At which thickness of a film with (001) faces does the density of states near the Fermi level of BaPb (Cmcm) reach 0.680 states/eV per atom, within 0.020 states/eV per atom? PBEsol calculations in GPAW answer this. Calculations are available only at the following settings: 7.2, 9.6, 12 and 14.4 Å.

The search begins at 7.2 Å, with a result of 0.968 states/eV per atom. A value that is too high at an extreme setting leaves one direction open. The search moves to 9.6 Å, which gives 0.942 states/eV per atom. Still short of the target, the next run goes further, to 14.4 Å, and yields 0.563 states/eV per atom. With the target between the values at 9.6 Å and 14.4 Å, the search moves to 12 Å, which gives 0.687 states/eV per atom. The value falls inside the tolerance around the target, 0.680 states/eV per atom, and the search ends.